Using PBEsol in Quantum ESPRESSO, we look for the pressure that brings the mean nearest-neighbour distance of TaAgRu2 (Heusler) to 2.649 Å, within 0.003 Å. We're limited here, because the only settings available for a run are 0, 5, 10, 15 and 20 GPa.

Our opening run at 0 GPa yields 2.696 Å.

What we have so far is too high. Physics helps here: pressure usually brings the atoms closer together. Following that, the next setting is 10 GPa, and it gives 2.663 Å.

Drawing a straight line through the last two points puts the target near 14.2 GPa, so we go to 15 GPa, the closest available setting, and get 2.648 Å.

So we have hit the target of 2.649 Å within the tolerance, and it took three runs in total.